Problem: at which thickness of a film with (110) faces does the minimum direct gap of ZnSe (zinc blende) reach 1.877 eV, within 0.020 eV? Calculations with rev-vdW-DF2 in VASP 6.6.1 answer this. The crystal structures had been relaxed with PBEsol beforehand. The calculations are restricted to the settings 6, 10, 13.9 and 17.9 Å.

A first calculation at 10 Å returns 1.728 eV.
Since the value is below the target and one run gives no direction, the next run is at 17.9 Å. The result is 1.532 eV.
Wrong direction. The next run, at 6 Å on the other side, gives 1.865 eV.
The tolerance is met, so no further run is needed.